Among 8 crystals that contain zinc, one with an effective hole mass of 0.24 mₑ to within 0.04 mₑ is sought. Each candidate in turn is calculated with r2SCAN+D4 in VASP 6.6.1. All structures used here had first been relaxed with r2SCAN. From earlier calculations, the minimum direct gaps of the candidates are as follows.

| candidate | minimum direct gap (eV) |
|---|---|
| Zn5Cd3S8 (P3m1) | 1.70 |
| Mg3Zn2CdO6 (P3m1) | 1.42 |
| MgZnSe2 (R3m) | 2.24 |
| ZnCd3Se4 (P2_1) | 1.21 |
| Mg3Zn2CdTe6 (P3m1) | 1.63 |
| Zn5Te3Se2 (Cm) | 1.59 |
| Mg3Zn2CdSe6 (P3m1) | 1.85 |
| Ca5ZnO6 (P-6m2) | 2.97 |

Previous results for crystals that contain zinc show minimum direct gap and effective hole mass rising mostly together, those with a larger minimum direct gap having a larger effective hole mass. This guides the selection. First, MgZnSe2 is calculated. Its effective hole mass comes out as 0.42 mₑ. To bring the value down, a crystal with a smaller minimum direct gap is needed. Mg3Zn2CdSe6, with 1.85 eV, gives 0.52 mₑ. The result for Mg3Zn2CdSe6 moved away from the target, against the rule of thumb, so the minimum direct gap is not all that counts. The search goes on. To bring the value down, a crystal with a smaller minimum direct gap is needed. Zn5Cd3S8, with 1.70 eV, gives 0.64 mₑ. The rule of thumb fails for Zn5Cd3S8, whose result lies further from the target. Other things besides the minimum direct gap matter, and the search continues. To bring the value down, a crystal with a smaller minimum direct gap is needed. Zn5Te3Se2, with 1.59 eV, gives 0.25 mₑ. With this result the search is complete after four runs, and this crystal is the one sought.